# Search among crystals that contain platinum for a given formation energy

We search 12 crystals that contain platinum for a formation energy of -0.44 eV/atom, within 0.02 eV/atom. One candidate is calculated at a time, with PBE in VASP 6.6.1.

Earlier calculations provide the volume per atom for all candidates, as listed here.

| candidate | volume per atom (Å³) |
|---|---|
| SrPdPt (P-4m2) | 20.6 |
| Li2Pd2PtSN8 (C2/m) | 10.9 |
| Zr2PdPtSiGe (Pmm2) | 19.4 |
| Ca2ZnPt (Amm2) | 24.9 |
| Pt5RuSiGe2 (Pm) | 15.5 |
| MnPtSiGe (P2_1) | 14.3 |
| YGa2Pt2 (I4/mmm) | 18.4 |
| Hf2CuPt (P4/mmm) | 17.7 |
| ErFePtGe2 (P2_1/m) | 17.4 |
| Al2CoPtRu2 (P4mm) | 13.5 |
| Ta3VCu3Pt9 (P-6m2) | 15.3 |
| Cr3Ga4Pt9 (P4/mmm) | 15.0 |

The choice follows a trend seen in earlier results for crystals that contain platinum. When the volume per atom is larger, the formation energy is mostly lower.

The first candidate is Al2CoPtRu2. Its formation energy comes out as -0.39 eV/atom.

Above the target, so we move to a larger volume per atom. MnPtSiGe has 14.3 Å³ and gives -0.28 eV/atom.

MnPtSiGe goes the wrong way. The volume per atom alone does not decide the result. We continue. Since the result is too high, the search moves to a larger volume per atom. The candidate Ta3VCu3Pt9, whose volume per atom is 15.3 Å³, gives -0.44 eV/atom.

This is the crystal the search looked for.